# Setting the in-plane stress of FeSbO2F2 (C2/c) by varying the biaxial strain in the (001) plane

Which biaxial strain in the (001) plane gives FeSbO2F2 (C2/c) an in-plane stress of 1.108 GPa, within 0.300 GPa? We address this with PET-OMat-S calculations in UPET. Calculations are available only at -1.6, -0.8, +0.8 and +1.6 %.

We start at -1.6 %. This gives -2.819 GPa. The current result is too low. It is known that more stretching needs more tensile stress. This points to -0.8 %, which yields -1.392 GPa.

Fitting a straight line to the last two points gives roughly +0.60 %. The nearest setting we can use is +0.8 %. It returns 1.295 GPa. The target, 1.108 GPa, is thus met within the tolerance. In total the search took three runs.